# Screening crystals that contain arsenic for a particular effective electron mass

Calculations with r2SCAN in VASP are used to identify which of 12 crystals that contain arsenic reaches an effective electron mass of 0.702 mₑ, within 0.030 mₑ. The candidates are treated one at a time. Before these calculations, the structures were relaxed with a different method, PBE. For each candidate, the band gap is already known from previous calculations:

| candidate | structure | band gap (eV) |
|---|---|---|
| Li3SbAs2O6 | C2/m | 0.80 |
| Ga4SbAs2P | Pm | 0.36 |
| In8As3P5 | Pm | 0.47 |
| Al3AsP2O12 | C2 | 5.08 |
| Al6InAs6P | Imm2 | 1.62 |
| AlGaSbAs | Pm | 0.42 |
| Al3As2PO12 | C2 | 4.74 |
| AlAsO3 | R3m | 4.24 |
| Al4AsP3 | Amm2 | 1.67 |
| Al2Ga2As3N | C2 | 0.73 |
| Al4AsP3 | R3m | 1.67 |
| Ga6SbAsP4 | Cm | 0.49 |

The choice of candidates is guided by a trend seen in earlier results for crystals that contain arsenic, in which a larger band gap is mostly accompanied by a larger effective electron mass. The search starts with Ga6SbAsP4, which gives 0.091 mₑ. With the value below the target, AlAsO3 is chosen for its larger band gap of 4.24 eV. Its result is 0.722 mₑ. This crystal is therefore the one sought, and the search ends here.